## Finding the share of C replaced by N at which SiSnC2 (P-4m2) reaches a wanted lattice parameter c

For SiSnC2 (P-4m2), we ask which share of C replaced by N gives a lattice parameter c of 4.7665 Å, with a tolerance of 0.0020 Å, and answer it with PET-MAD-S 1.6 runs in UPET. Runs can be performed at 0, 6.25, 12.5 and 25 %, but not at any intermediate setting.

Starting at 25 %, we obtain 4.7322 Å. Starting from an extreme setting, the first result came out too low. This leaves the settings on one side only, and the next run, with 12.5 %, yields 4.7398 Å. We moved in the right direction but fell short, and try 6.25 % next. It gives 4.7504 Å. Not far enough yet. Continuing to 0 % gives 4.7662 Å. The result falls within the tolerance, and no further runs are needed.

The table below lists all runs described above, in the order in which they were made.

```
share replaced (%)   c (Å)
25                  4.7322
12.5                4.7398
6.25                4.7504
0                   4.7662
```